Among 10 crystals that contain arsenic, which one has an elastic constant C13 of 42 GPa to within 1 GPa? We calculate the elastic constant C13 with PET-OMAD-S in UPET, taking one candidate at a time.

Earlier calculations provide the mean nearest-neighbour distance of every candidate. These values are collected in the following table.

<table>
<tr><th>candidate</th><th>structure</th><th>mean nearest-neighbour distance (Å)</th></tr>
<tr><td>ZnSnAsP</td><td>R3m</td><td>2.45</td></tr>
<tr><td>AlGa4As5</td><td>R3m</td><td>2.45</td></tr>
<tr><td>Ga2BSbAs2</td><td>P3m1</td><td>2.29</td></tr>
<tr><td>Li4AsI</td><td>I4/mmm</td><td>2.80</td></tr>
<tr><td>GaInAs2</td><td>P3m1</td><td>2.50</td></tr>
<tr><td>Ga6SbAs4P</td><td>R3</td><td>2.43</td></tr>
<tr><td>Ga6AsPN4</td><td>P3m1</td><td>2.03</td></tr>
<tr><td>Al6As5P</td><td>P3m1</td><td>2.43</td></tr>
<tr><td>AlGa2InAs4</td><td>P-4m2</td><td>2.48</td></tr>
<tr><td>K2Ca2SbAs</td><td>P4mm</td><td>3.13</td></tr>
</table>

We know from earlier results that, within crystals that contain arsenic, a larger mean nearest-neighbour distance usually comes with a lower elastic constant C13, and we let this guide the choice. The first candidate is GaInAs2. Its elastic constant C13 is 30 GPa. We are below the target, so a crystal with a smaller mean nearest-neighbour distance comes next. For Ga2BSbAs2, with 2.29 Å, the value is 36 GPa. If the value changed linearly with the mean nearest-neighbour distance, the target would lie at about 2.08 Å. Of the candidates still open, Ga6AsPN4 (2.03 Å) is the closest, and it gives 75 GPa. The search ends here without a match. Taken together, the results so far and the rule that guided the search place the wanted crystal at a mean nearest-neighbour distance between 2.03 Å and 2.29 Å. However, none of the candidates still untried falls in that interval. The nearest result came from Ga2BSbAs2, with 36 GPa.